## A search among crystals of four elements for a given longitudinal speed of sound

The longitudinal speed of sound of 10 crystals of four elements is not yet known. One with 6.6 km/s, within 0.2 km/s, is wanted. They are calculated one at a time with PET-OMat-S in UPET. For all candidates the mean atomic mass is known in advance.

| candidate | structure | mean atomic mass (u) |
|---|---|---|
| TiWCN | P2/m | 64.43 |
| Ti2TaC2N | P-3m1 | 52.45 |
| InCuAuSb | P3m1 | 124.27 |
| AlCoNiPt | Pmmm | 84.92 |
| Al5AsP3N | Imm2 | 31.68 |
| Al3InAg4Se8 | C2 | 78.69 |
| ZrHf3Ti2N6 | Pm | 67.21 |
| Ta4NbCrC4 | C2/m | 91.67 |
| GeSn4Te4S | R3m | 108.99 |
| ErYCdHg | F-43m | 142.29 |

The candidates are crystals of four elements. In earlier results for such crystals, a higher mean atomic mass mostly went with a lower longitudinal speed of sound. This rule guides the search.

First comes AlCoNiPt, with a longitudinal speed of sound of 5.0 km/s. The value is too low. So the next pick is Ti2TaC2N, whose mean atomic mass is lower, at 52.45 u. It gives 7.6 km/s. Joining the last two results with a straight line gives a target mean atomic mass of about 64.94 u. Next is TiWCN, the closest left at 64.43 u. It gives 6.7 km/s. This crystal is the one sought. No further candidates need checking.